**Reaching a target effective hole mass in ScAlGaN3 (P3m1) by adjusting the shear strain between [1-100] and [11-20]**

The target is an effective hole mass of 0.590 mₑ for ScAlGaN3 (P3m1), with a tolerance of 0.002 mₑ. Runs with LDA in GPAW 26.7.0 are made at different values of the shear strain between [1-100] and [11-20] until it is met. The geometries used here come from an earlier relaxation with PBE. Runs can be carried out at 0, +1.8, +3.6 and +5.4 %, and at no other setting.

Starting at 0 %, the calculation returns 0.671 mₑ. The opening run, at an outermost setting, returned a value above the target. All remaining candidates lie on one side of it. The search continues with +3.6 %, which gives 0.597 mₑ. The last change brought the value closer without reaching the target. A further step to +5.4 % gives 0.591 mₑ. This lies within the tolerance of the target, and the search ends.